## Finding the biaxial strain in the (0001) plane that gives LaCrGe3 (P6_3/mmc) the wanted density

For LaCrGe3 (P6_3/mmc), I look for the biaxial strain in the (0001) plane that brings the density to 7.609 g/cm³, with a tolerance of 0.020 g/cm³. Each run is a PBEsol calculation in GPAW. For this question, I am limited to -3, -2, -1 and 0 %.

At −3 % the calculation gives 7.707 g/cm³. My result is too high at this point. Since stretching a crystal usually lowers its density, the next setting should be −2 %. It gives 7.595 g/cm³.

That is close enough to the target of 7.609 g/cm³, and I stop after two runs. Between the runs, an interpolation places exactly 7.609 g/cm³ at roughly −2.13 %.